# Volume per atom of CrPb2O5 (C2/m) as a function of strain along [100] under uniaxial stress

The objective is a volume per atom of 16.35 Å³ for CrPb2O5 (C2/m), to within 0.01 Å³, by adjusting the strain along [100] under uniaxial stress. Each run is an r2SCAN calculation in the unnamed code. Calculations are available only at the following settings: -0.8, 0, +0.8 and +1.6 %.

The starting point is 0 %. The result there is 16.24 Å³. At this stage the result is too low. It is known that stretching a crystal usually gives it more volume. The search therefore moves to +0.8 %, where the value is 16.30 Å³.

A straight line through the last two runs reaches the target at about +1.47 %. The nearest available setting is +1.6 %, which gives 16.35 Å³. The result is close enough to the target, and the search stops after three runs.